We ask at which biaxial strain in the (001) plane the Fermi velocity of In2CoNi (P4/mmm) reaches 4.69 ×10⁵ m/s, within 0.02 ×10⁵ m/s, and answer this with calculations using PBEsol in VASP. Runs are available at -2.4, -1.6, -0.8 and 0 % and at no other settings.

At -1.6 %, the first calculation yields 4.54 ×10⁵ m/s.
This is too low, and a single run does not show which way to go, so a second run follows at -0.8 %. It gives 4.70 ×10⁵ m/s.
This is within the tolerance of the target value, so the search ends.
Interpolation between the runs puts exactly 4.69 ×10⁵ m/s at about -0.850 %.